Screening of crystals that contain cobalt for net spin moment per atom

Among 12 crystals that contain cobalt, a crystal is sought whose net spin moment per atom equals 1.191 μB, within 0.030 μB. Each candidate is calculated in turn with r2SCAN in VASP. For each candidate, the density of states near the Fermi level is known from earlier calculations and is given here.

| candidate | DOS within 0.2 eV of the Fermi level (states/eV per atom) |
|---|---|
| Co3Mo (P-6m2) | 1.0 |
| FeCo3Ni3 (R3m) | 0.9 |
| Co2PtGe (Heusler) | 0.9 |
| Co2AgSn (Pmm2) | 0.6 |
| CoPdPtW (Pmmm) | 1.1 |
| Al2FeCo4Mo (R-3m) | 0.3 |
| CoNi3 (I4/mmm) | 1.0 |
| CoRh (P-3m1) | 1.0 |
| CoNi2 (fluorite) | 1.6 |
| CoRu7 (P-6m2) | 0.8 |
| CoGe (CsCl type) | 0.3 |
| HfCo (CsCl type) | 0.4 |

For crystals that contain cobalt, earlier results indicate that the net spin moment per atom is mostly larger where the density of states near the Fermi level is higher. This trend guides the choice. The search starts with HfCo, whose net spin moment per atom is found to be 0.489 μB. A higher density of states near the Fermi level is needed after this low result, and CoPdPtW, at 1.1 states/eV per atom, is calculated next, giving 0.490 μB. Too low a result leads to CoNi2, a candidate with a higher density of states near the Fermi level (1.6 states/eV per atom). The calculation gives 1.195 μB. Since its value falls within the tolerance, this crystal is the one sought.